Here the number of layers is varied until the calculated minimum direct gap of WTe2 (P6_3/mmc) lies within 0.006 eV of 1.588 eV. All runs use HSE06@PBE in GPAW. The structures used here were relaxed beforehand with rev-vdW-DF2, a separate method from the one used for the properties. The available settings are 1, 2, 3 and 4 layers, and runs at any other setting are not possible.

A first calculation at 4 layers yields 1.539 eV. With the starting setting at the edge of what is available and its result below the target, the search can only proceed in one direction. It moves to 3 layers, where the calculation returns 1.556 eV. Continuing in the same direction, which proved correct but insufficient, the run at 2 layers yields 1.587 eV. With this, the target of 1.588 eV is met within the tolerance, and no further runs are needed.